**Screening crystals that contain gallium for a wanted value of the volume per atom**

Which of 8 crystals that contain gallium has a volume per atom of 23.868 Å³, within 0.600 Å³? The volume per atom is calculated for one candidate at a time with MACE-MPA-0 in MACE 0.3.16. As a guide, the mean atomic mass of each candidate, already known, is listed in the following table.

```
candidate      structure  mean atomic mass (u)
Ga2In2SbP3          Amm2                  73.0
AlGaIn2As4          P3m1                  78.3
Ga2InN3           C222_1                  49.4
Al2Ga2Sb3P          Amm2                  73.7
Ga2AsP              C2/m                  61.3
AlGaC       half-Heusler                  36.2
Ba3GaO             Pm-3m                  99.5
Al2GaBP4            Pmm2                  32.3
```

The choice of candidates is guided by a trend seen in earlier results for crystals that contain gallium: where the mean atomic mass is higher, the volume per atom is mostly larger as well. Candidate 1 is AlGaC, giving 13.323 Å³. The value is too low. We move to a higher mean atomic mass and take Ga2In2SbP3 (73.0 u), which gives 25.786 Å³. Assuming a linear relation through the last two results, the target corresponds to a mean atomic mass of about 67.3 u. The remaining candidate closest to this is Ga2AsP, with a mean atomic mass of 61.3 u, and it yields 22.143 Å³. The search is concluded at this step. Given the rule that guided it and the values obtained, the mean atomic mass sought lies between 61.3 u and 73.0 u. Among the candidates that have not been tried, there is none in this range. For comparison, the closest result was that of Ga2AsP, at 22.143 Å³, after three runs in total.